At what share of Zn replaced by Ga does the lattice parameter a of Zn2TeS (R3m) reach 4.11 Å, within 0.01 Å? We answer this with PBEsol calculations in VASP 6.6.1. Pick from 0, 7.14, 12.5 and 25 %. Those are the only settings we can run.

At 0 %, the first run gives 4.05 Å. The first run sat at one end of the settings, and the value was too low. There is nowhere to go but the other way. So the next run uses 7.14 %, which gives 4.08 Å.

Using a straight line through the last two runs, we expect the target near 14.3 %. The closest setting is 12.5 %, and it gives 4.11 Å. Good, that is within the tolerance. No more runs are needed.